The task is to find the strain along [111] under uniaxial stress at which BaSe (rock salt) has a mean nearest-neighbour distance of 3.2757 Å, to within 0.0005 Å. Calculations with PBEsol, performed in GPAW, provide the answer. Each run must use one of the following settings: -3, -2, -1 and 0 %.

At 0 %, the calculation yields 3.2826 Å.

Because the current value is too high and stretching a crystal usually moves its atoms apart, the setting is moved accordingly. The run at -2 % gives 3.2757 Å. The result falls within the tolerance, and the search stops after two runs.